The biaxial strain in the (110) plane is sought at which K3Ta2NbO9 (P4/mmm) has a volume per atom of 12.867 Å³, to within 0.030 Å³. The volume per atom is calculated with PBEsol using GPAW 26.7.0. Calculations are available only at the following settings: -1, 0, +1 and +2 %.

Starting at -1 %, the calculation returns 12.511 Å³.

It is known that stretching a crystal usually gives it more volume. As the value was too low, the search moved to +1 %, and the result was 12.849 Å³. This meets the target within the tolerance. In total, two runs were needed.